## Looking through crystals of four elements for a given effective electron mass

Of 10 crystals of four elements, I want the one whose effective electron mass is 0.848 mₑ, within 0.030 mₑ. Calculations with r2SCAN in GPAW are done for one candidate at a time. The following table shows the band gap of the candidates, as obtained in earlier calculations.

```
candidate           band gap (eV)
GaCuSeS (Pmm2)               0.50
Zn3CdTe2Se2 (Cmm2)           1.23
Cd5PbSe4S2 (Cm)              1.09
Rb2Pt3Se2S2 (Cmmm)           1.42
SrHfAl2O6 (R32)              4.32
NiWPb2O6 (Fm-3m)             2.42
Y2CdP2Br2 (R3m)              0.77
Ga4SiGeSe2 (I-4)             1.16
Al2GaInSb4 (P1)              0.74
CdPbSeS (P6_3mc)             1.40
```

Among crystals of four elements, the band gap and the effective electron mass have mostly risen together in earlier results: where the band gap is larger, the effective electron mass is usually larger. The search uses this as a guide. First candidate: Ga4SiGeSe2, with an effective electron mass of 0.074 mₑ. That is too low, so the next candidate should have a larger band gap: NiWPb2O6, with 2.42 eV. It gives 2.271 mₑ. The last two results, on a straight line, call for a band gap near 1.60 eV. Rb2Pt3Se2S2 comes closest with 1.42 eV and gives 0.788 mₑ. Summary after three runs: the search found no crystal. With 0.848 mₑ as the target, the search rule and the results in hand place the wanted band gap between 1.42 eV and 2.42 eV, and no remaining candidate has a value there. The closest result was 0.788 mₑ, for Rb2Pt3Se2S2.